For HfZn2SnO6 (R3), the task is to locate the biaxial strain in the (11-20) plane that gives a volume per atom of 12.05 Å³, with a tolerance of 0.02 Å³. The runs are done with MACE-MPA-0 in MACE. Runs exist for -0.8, 0, +0.8 and +1.6 % and for no other settings, so the question has to be answered on this grid.

The first run, at 0 %, gives 11.91 Å³. Our current result is too low. We know from physics that stretching a crystal usually gives it more volume. This points to +1.6 % as the next setting, and the calculation gives 12.15 Å³. The linear estimate from the last two runs is about +0.93 %. The nearest available setting is +0.8 %, and there the value is 12.04 Å³. This result is close enough to the target of 12.05 Å³, and the search stops after three runs.